The task: find one of 13 crystals of space group R-3m whose refractive index is 1.6, within 0.1. We calculate candidates one by one with PBE in VASP 6.6.1.

Earlier calculations give the band gap of each candidate. The table lists them.

```
candidate  band gap (eV)
CaCN2              3.579
RbNaF2             5.571
CaMgS2             2.760
LaCuO2             2.537
LaAgO2             2.897
NaLiCl2            5.449
MgCN2              3.748
GaAlN2             2.145
CaCdF4             4.233
B6As               2.636
KBiO2              0.932
SrCN2              3.204
LiTaN2             1.310
```

Among crystals of space group R-3m, a larger band gap mostly goes with a lower refractive index, as earlier results show. This guides our next pick.

1. LaAgO2 goes first. It gives 2.2.
2. The result lies above the target. The next candidate needs a larger band gap. We take CaCdF4 (4.233 eV) and get 1.6.

That matches the target of 1.6, and we stop here after two runs.